The question here is at which pressure the lattice parameter a of Sc12MnCoTe4 (P-62m) reaches 7.5815 Å, within 0.0100 Å. We answer it with SevenNet-l3i5 calculations in SevenNet. Only the settings 0, 2, 4, 6 and 8 GPa were available for the runs.

At 4 GPa, the starting point, the result is 7.6439 Å. With the value too high, the choice of the next setting follows from the fact that pressure usually shortens the lattice parameters. Accordingly, 8 GPa is tried next, and it yields 7.5367 Å. From a straight line through the latest two values, the target falls at roughly 6.3 GPa. Running the nearest setting, 6 GPa, gives 7.5880 Å. This is within the tolerance, and the search ends with three runs in total.